**Which of the crystals that contain sulfur comes closest to the wanted effective electron mass**

Candidates from a set of 10 crystals that contain sulfur are calculated in turn, with r2SCAN+rVV10 in VASP 6.6.1, until one has an effective electron mass within 0.02 mₑ of 0.50 mₑ.

Values of the minimum direct gap from earlier calculations are given below for all candidates.

| candidate | structure | minimum direct gap (eV) |
|---|---|---|
| ZrSnSe3S | P3m1 | 1.28 |
| ZrPtS4 | C2/m | 0.99 |
| SiS2 | Ibam | 3.45 |
| NaTlS2 | R-3m | 1.21 |
| Sn3SO6 | Cmcm | 2.77 |
| GeBi4Te6S | P-3m1 | 0.58 |
| PtSnS4 | P2/m | 1.60 |
| Pb8Te3Se4S | Pm | 0.56 |
| Sn4TeSeS2 | Pm | 0.94 |
| Sn8TeS7 | Cm | 1.07 |

For crystals that contain sulfur, earlier results indicate that the effective electron mass is mostly larger where the minimum direct gap is larger. This serves as a guide. The calculation for ZrPtS4, the first candidate, yields 0.41 mₑ. A value below the target calls for a larger minimum direct gap. The choice is NaTlS2, whose minimum direct gap is 1.21 eV, and its result is 0.40 mₑ. The result for NaTlS2 moved away from the target, against the rule of thumb. The minimum direct gap is evidently not all that counts. The search continues. To raise the value, a candidate with a larger minimum direct gap is taken: ZrSnSe3S, at 1.28 eV. The result is 0.43 mₑ. The value lies below the target. Next comes PtSnS4, which has a larger minimum direct gap, namely 1.60 eV, and gives 0.51 mₑ. The search is complete. This crystal is the one that was looked for.